Target: a density of states near the Fermi level of 1.209 states/eV per atom (tolerance 0.020 states/eV per atom) for VO (rock salt), adjusted through the share of O replaced by N. Method: r2SCAN, the unnamed code. The computed settings are restricted to 0, 50, 75 and 100 %.

Starting at 75 %, the calculation gives 0.877 states/eV per atom. This is below the target. A single run does not show which direction to take, so a second run was made at 100 %, giving 0.805 states/eV per atom.

The direction of the last step was wrong. Reversing it, the run at 0 % gives 1.198 states/eV per atom. The deviation from the target of 1.209 states/eV per atom is within the tolerance, and the search ends after three runs.

The runs described above are listed below in the order in which they were performed.

| share replaced (%) | DOS within 0.4 eV of the Fermi level (states/eV per atom) |
|---|---|
| 75 | 0.877 |
| 100 | 0.805 |
| 0 | 1.198 |